# Finding a crystal with the wanted mean nearest-neighbour distance among crystals that contain vanadium

Our target is a mean nearest-neighbour distance of 2.733 Å, within 0.030 Å, among 14 crystals that contain vanadium. The mean nearest-neighbour distance is calculated one crystal at a time with PBEsol in VASP. The mean atomic mass is already known for every candidate, as listed below.

| candidate | mean atomic mass (u) |
|---|---|
| Hf2VNi (P4/mmm) | 117 |
| LaVZn2 (P4/mmm) | 80 |
| NbV3O8 (Immm) | 31 |
| VNi2Pd3SiGe2 (Pm) | 73 |
| VW3MoC4N (Cm) | 76 |
| ScV2N2Cl (P-6m2) | 35 |
| VMoC (P3m1) | 53 |
| HfV2Si3 (Cmmm) | 61 |
| Hf2VRuO8 (Cmm2) | 53 |
| HfVN2 (P-6m2) | 64 |
| ZrHf2VN4 (Cmmm) | 69 |
| ScVAs2 (R-3m) | 61 |
| Ti2VWO8 (C222) | 38 |
| TaNbV2P4 (Cm) | 62 |

We can use a trend from earlier results. For crystals that contain vanadium, the mean nearest-neighbour distance is mostly larger where the mean atomic mass is higher.

1. We begin with HfV2Si3, which gives 2.503 Å.
2. The value is too low. Going to a higher mean atomic mass, the next candidate is LaVZn2 at 80 u, giving 2.732 Å.

Close enough to 2.733 Å. This crystal is the one we were after.